## Tuning the band gap of Cs2Pb2I3Br3 (Cmmm) by biaxial strain in the (010) plane

This run series determines the biaxial strain in the (010) plane at which the band gap of Cs2Pb2I3Br3 (Cmmm) reaches 1.273 eV, within 0.010 eV. Each run is a PBEsol calculation in SIESTA 5.4.2. Calculations are restricted to the settings -0.75, 0, +0.75 and +1.5 %.

At 0 %, the first run gives 1.347 eV. The first value exceeds the target. To find the direction, a second run is made at +0.75 %. Its result is 1.423 eV. The linear estimate through the two latest points is -0.73 %. Rounded to an available setting, this is -0.75 %. The calculation there gives 1.268 eV. The result matches the target of 1.273 eV within the tolerance. No further runs are needed.